Sought is the thickness of a film with (111) faces at which TiZn3 (Cu3Au type) has a work function of 3.23 eV, within 0.02 eV. Calculations with RPBE in SIESTA 5.4.2 are used. Structures relaxed beforehand with PBEsol were used. Only 4.5, 8.9, 13.4 and 17.8 Å are supported as settings for new runs.

The calculation at 13.4 Å yields 3.02 eV. This is too low, and the direction is not yet known, so a second run is made at 17.8 Å. It gives 3.01 eV. The step was in the wrong direction. At 8.9 Å, on the opposite side, 3.22 eV is obtained. Since the target is reached within the tolerance, the search is complete.